Task: find the biaxial strain in its plane at which the mean nearest-neighbour distance of MoS2 (single layer) reaches 2.413 Å, within 0.002 Å. Calculations use WC in GPAW. Runs can only be made at the following settings: -2.4, -1.2, 0, +1.2 and +2.4 %.

Run 1 at 0 %: 2.395 Å. Status: the value is too low. It is known that stretching a crystal usually moves its atoms apart. Setting +1.2 % lies on the side this indicates, and its result is 2.403 Å. The last two runs, joined by a straight line, point to roughly +2.7 %. Run at +2.4 %: 2.412 Å. This agrees with the target within tolerance, which ends the search.

All runs from this section are given below in order of execution.

```
strain (%)  mean nearest-neighbour distance (Å)
0                                         2.395
1.2                                       2.403
2.4                                       2.412
```